**Target volume per atom for AlGa5P6 (C222): a scan over biaxial strain in the (001) plane**

We seek the biaxial strain in the (001) plane for which the volume per atom of AlGa5P6 (C222) equals 19.7 Å³ within 0.1 Å³. The calculations are done with PBEsol using the unnamed code. The set of possible settings was limited to -2.4, -1.2, 0, +1.2 and +2.4 %.

Run one is at 0 %, with a result of 20.2 Å³.

The result so far is too high. It is known that stretching a crystal usually gives it more volume. The next run therefore uses -2.4 %. It gives 19.6 Å³.

This is close enough to the target value of 19.7 Å³. The search therefore ends.